The question for CaO (rock salt) is at which share of Ca replaced by Mg its mean nearest-neighbour distance reaches 2.2262 Å, within 0.0100 Å. We answer it with MACE-MPA-0 calculations in MACE 0.3.16. We cannot choose the setting freely, because runs are possible only at 0, 25, 50, 75 and 100 %.

The search begins at 25 %, where the value is 2.3623 Å. This value lies above the target. One run alone does not tell us in which direction to go, so we try 50 % next and obtain 2.2956 Å.

Drawing a straight line through the last two results, we expect the target near 76 %. We run the closest available setting, 75 %, and obtain 2.2216 Å. Since this lies within the tolerance, no further runs are needed. In total the search took three runs.